**Pressure needed for a chosen lattice parameter b in H4C8N (P-1)**

The lattice parameter b of H4C8N (P-1) should come to 8.301 Å, within 0.020 Å. I search over the pressure, with PET-OMat-S+D3(BJ) in UPET 0.3.1. The available settings are 0, 1, 2 and 3 GPa, and nothing in between.

I begin with 0 GPa and get 8.516 Å. I need to correct a value that is too high. Given that pressure usually shortens the lattice parameters, the setting to try is 2 GPa. It yields 8.172 Å.

Drawing a straight line through the last two results, I expect the target at about 1.3 GPa. At 1 GPa, the nearest setting, the result is 8.297 Å. This result is within the tolerance, so no further runs are needed.